For Rb2Se (antifluorite), we look for the biaxial strain in the (001) plane at which the volume per atom equals 41.8 Å³ within a tolerance of 0.1 Å³. The answer is found by running PET-OMat-S+D3(BJ) calculations in UPET 0.3.1 at several settings. Because runs are possible only at -2.25, -1.5, -0.75 and 0 %, any setting outside this list lies beyond what the data set can address.

Starting at −2.25 %, the value obtained is 41.3 Å³. The value so far was too low, and since stretching a crystal usually gives it more volume, the search moved to −1.5 %, which gave 41.7 Å³. With 41.7 Å³ at −1.5 %, the target is met, after two runs in total.